**Selecting a crystal by band gap from crystals that contain zinc**

A band gap of 1.8 eV, within 0.1 eV, is the target for a search among 9 crystals that contain zinc. The calculations use BLYP in SIESTA, one candidate after another. The crystal structures were relaxed with PBEsol beforehand.

For each candidate, the mean atomic mass is already available:

```
candidate   structure  mean atomic mass (u)
MgZnGa4O8       F-43m                  35.5
ZnS            P6_3mc                  48.7
VZn3             Fmmm                  61.8
ZnTe         wurtzite                  96.5
ZnCoTe2         P-4m2                  94.9
Zn2AlGa3O8       R-3m                  35.4
ScZnGaO4          R3m                  34.9
Zn5CdSb4        P-42m                  92.6
LiZn13          Fm-3c                  61.2
```

Earlier results for crystals that contain zinc show that those with a higher mean atomic mass mostly have a smaller band gap. This guides the choice among the candidates.

The first candidate is ScZnGaO4, with a band gap of 2.6 eV. The value is too high. With a higher mean atomic mass of 48.7 u, ZnS is next and gives 2.5 eV. This is too high, so the next candidate has a higher mean atomic mass: LiZn13, at 61.2 u. It gives 0.0 eV. After three runs, no crystal has been found. The results and the guiding rule place the mean atomic mass of the wanted crystal between 48.7 u and 61.2 u. None of the remaining candidates has a mean atomic mass in this interval. The nearest value, 2.5 eV, belongs to ZnS.